**Tuning the density of W2MoSi6 (C222): a search over pressure**

Runs with PBEsol in VASP are used to determine the pressure at which W2MoSi6 (C222) has a density of 9.05 g/cm³, within 0.03 g/cm³. The settings open to calculation are limited to 0, 4, 8, 12 and 16 GPa.

At 16 GPa, the first calculation gives 9.32 g/cm³.

At this stage the result is too high. It is known that pressure raises the density, so the search moved to 12 GPa, which gave 9.19 g/cm³.

A straight line through the last two runs reaches the target at about 7.7 GPa. The nearest available setting is 8 GPa, which gives 9.06 g/cm³.

The result is within the tolerance, and no further runs are needed.